Target: a minimum direct gap of 0.753 eV, within 0.100 eV. The candidates are 15 crystals of three elements. We run RPBE calculations in GPAW, one crystal after another. Each candidate comes with a known mean atomic mass, shown here.

| candidate | structure | mean atomic mass (u) |
|---|---|---|
| TiSiO4 | Cmmm | 23.3 |
| TiSi2O6 | C222 | 22.2 |
| In2Ge2O7 | Fd-3m | 44.3 |
| BaTiO3 | R3m | 46.6 |
| Pb2SbCl | P3m1 | 142.9 |
| TiGeO3 | cubic perovskite | 33.7 |
| MgTiO3 | cubic perovskite | 24.0 |
| Al2InSb3 | P3m1 | 89.0 |
| Al2InP3 | P3m1 | 43.6 |
| NbAlO4 | P-4m2 | 30.6 |
| Al2InAs3 | P3m1 | 65.6 |
| Y2SO2 | P-3m1 | 48.4 |
| YInN2 | P3m1 | 57.9 |
| HfSiO4 | F-43m | 45.1 |
| CaTiO3 | cubic perovskite | 27.2 |

For crystals of three elements, earlier results link mean atomic mass and minimum direct gap. As the mean atomic mass rises, the minimum direct gap usually falls. The choice follows that link.

1. The first candidate is In2Ge2O7. Its minimum direct gap comes out as 1.057 eV.
2. This is too high. So we pick a crystal with a higher mean atomic mass: Y2SO2, at 48.4 u. It gives 3.463 eV.
3. The result for Y2SO2 does not follow the trend. The mean atomic mass is not the only thing that counts. Since the value is too high, we look for a higher mean atomic mass. Al2InSb3 has 89.0 u. It gives 0.400 eV.
4. This is too low. So we pick a crystal with a lower mean atomic mass: Al2InAs3, at 65.6 u. It gives 0.626 eV.
5. The last two results suggest, by a straight line, a mean atomic mass of about 52.5 u. Among those left, YInN2 is nearest with 57.9 u. It yields 0.815 eV.

The result is close enough to the target. So this crystal is the one we wanted.